TaMoS4 (single layer): the biaxial strain in its plane that gives a wanted mean nearest-neighbour distance

Question: which biaxial strain in its plane gives TaMoS4 (single layer) a mean nearest-neighbour distance of 2.415 Å, to within 0.001 Å? Runs with GPAW 26.7.0 at the PBEsol level settle it. We can run at -1.6, -0.8, 0, +0.8 and +1.6 % and at no other setting.

At -1.6 %, the starting value is 2.406 Å. Because stretching a crystal usually moves its atoms apart, a result that is too low points to -0.8 %. That run gives 2.410 Å. A straight line through the last two runs reaches the target near +0.20 %. The nearest available setting, 0 %, gives 2.415 Å. The result is within tolerance, which ends the search after three runs.

The table lists every run above in order.

| strain (%) | mean nearest-neighbour distance (Å) |
|---|---|
| -1.6 | 2.406 |
| -0.8 | 2.410 |
| 0 | 2.415 |